Here we search for the biaxial strain in the (0001) plane at which the in-plane stress of TiSiC2 (R3m) equals -3.9 GPa to within 0.8 GPa, using PBEsol in VASP. The settings we can compute are limited to -2, -1, +1 and +2 %.

The starting point is -2 %, with a result of -8.8 GPa. With the value too low at this point, the physics helps: more stretching needs more tensile stress. Following that, the next setting is -1 %, which gave -4.2 GPa. That is within the tolerance, so the search stops here.